### The band gap of crystals of space group P6_3/mmc: looking for a match

The task is to find, among 8 crystals of space group P6_3/mmc, one whose band gap equals 1.4 eV to within 0.1 eV. Candidates are calculated one after another with PBE+D3(BJ), using SIESTA. The candidates are listed below together with their mean atomic mass, which is known beforehand.

| candidate | mean atomic mass (u) |
|---|---|
| Na3Sb | 48 |
| InCuO2 | 53 |
| Ag2CO3 | 46 |
| AlAgO2 | 42 |
| Cs3CuO | 96 |
| Na2CO3 | 18 |
| CsHgSb | 152 |
| InTe | 121 |

Previous results for crystals of space group P6_3/mmc reveal that the mean atomic mass and the band gap tend to move in opposite directions, those with a higher mean atomic mass mostly having a smaller band gap. This helps to narrow the search.

1. The first candidate is Na3Sb, whose band gap comes out as 0.6 eV.
2. With the value below the target, Na2CO3 is chosen for its lower mean atomic mass of 18 u. Its result is 3.4 eV.
3. Linear estimation gives a mean atomic mass of about 39 u for the target. Among the candidates left, AlAgO2 lies nearest at 42 u, and its result is 1.5 eV.

This crystal fulfils the requirement, and no further candidates need to be examined.